Search over share of In replaced by Al for a chosen transverse speed of sound of InP (zinc blende)

Aim of these runs: find the share of In replaced by Al at which the transverse speed of sound of InP (zinc blende) comes to 2.622 km/s within 0.090 km/s. Method: PBEsol, program: VASP. My calculations are restricted to 0, 25, 50, 75 and 100 %, so the answer has to come from those runs.

The first setting I try is 25 %. Result: 2.867 km/s.
That is too high, and one run does not tell me which way to move, so I try 50 % next. It gives 3.205 km/s.
Drawing a straight line through the last two results, I expect the target near 7 %. I run the closest setting, 0 %, and get 2.591 km/s.
This is close enough to 2.622 km/s, and the search ends.

I list the runs above again in the table, in the order in which they were made.

```
share replaced (%),transverse speed of sound (km/s)
25,2.867
50,3.205
0,2.591
```